Which of 10 crystals that contain silicon has an effective hole mass of 1.79 mₑ, to within 0.07 mₑ? To answer this, candidates are calculated one after another with PBE, using VASP. The candidates and their minimum direct gaps, as known from earlier calculations, are summarised below.

```
candidate          minimum direct gap (eV)
Hf2TiSiO8 (I-4m2)                      3.7
TiSiC2 (P-4m2)                         0.4
Si3SnO8 (Immm)                         3.2
Hf2SiGeO8 (Imm2)                       2.3
Si2SnCO8 (P3)                          2.7
HfSiO4 (I4_1md)                        3.2
SiGeO4 (Pmn2_1)                        2.6
HfSi2SnO8 (Cmmm)                       2.6
Si5Ge2 (Imma)                          0.4
Ti5SiN8 (F-43m)                        0.4
```

Earlier results for crystals that contain silicon show that those with a larger minimum direct gap mostly have a larger effective hole mass, and this guides the choice of candidates. The search started from Si5Ge2, for which the calculated effective hole mass is 0.22 mₑ. Since the value falls short of the target, the next candidate was chosen with a larger minimum direct gap. This is Hf2SiGeO8, at 2.3 eV, and the result was 1.78 mₑ. This crystal is therefore the one sought, and the search is concluded after two runs.